# Finding the strain along [100] under uniaxial stress at which Ge2TeS (Cm) reaches a target density

This section seeks the strain along [100] under uniaxial stress that brings the density of Ge2TeS (Cm) to 5.146 g/cm³, within 0.008 g/cm³. The calculations are done with PBE in Quantum ESPRESSO. Within this work, runs are possible at -2.4, -1.2, 0, +1.2 and +2.4 % and at no other settings.

First, 0 % is tried, giving 5.103 g/cm³. It is known that stretching a crystal usually lowers its density. With the present value too low, the next run therefore uses -2.4 %, which yields 5.189 g/cm³. From a straight line through the last two points, about -1.2 % should reach the target. Running at the nearest setting, -1.2 %, gives 5.146 g/cm³. Here the tolerance is met, and the search stops after three runs in total.